This memo tracks a search over 12 films that contain oxygen. Target ionisation energy: 7.37 eV, within 0.10 eV. Runs use AM05 in SIESTA 5.4.2, one crystal at a time. All geometries come from a prior relaxation with PBEsol.

Band gap for each candidate, known from earlier calculations:

```
candidate,crystal structure,film,band gap (eV)
ZrGeO4(001),–,"10 Å, O at the surface",3.74
NbMnO4(100),I-4m2,3.9 Å,0.93
In2O3(0001),R-3c,4.9 Å,1.35
Al2O3(11-20),R3m,7.5 Å,3.21
Ga2O3(0001),R-3c,6.7 Å,3.21
YTaO4(010),P2/c,5.4 Å,4.63
BaCaZr2O6(100),Imm2,8.8 Å,3.54
InHO2(100),Pmn2_1,8.2 Å,1.50
CdSnO3(11-20),R-3,11.0 Å,1.11
BeO(10-10),wurtzite,4.7 Å,5.97
CaSnO3(0001),R-3,20.3 Å,3.12
Ba2TaBiO6(010),C2/m,9.0 Å,0.97
```

Earlier results for films that contain oxygen show that a larger band gap mostly goes with a higher ionisation energy. This guides the choice.

1. First candidate: Ga2O3(0001). Its ionisation energy is 7.16 eV.
2. Too low. We choose BaCaZr2O6(100), with a larger band gap of 3.54 eV. It gives 5.66 eV.
3. The result for BaCaZr2O6(100) moved away from the target, against the rule of thumb. The band gap does not decide alone. The search continues. Since the result is too low, the next candidate should have a larger band gap. We take BeO(10-10) (5.97 eV) and get 7.41 eV.

The target was 7.37 eV. This crystal meets it, so the search stops.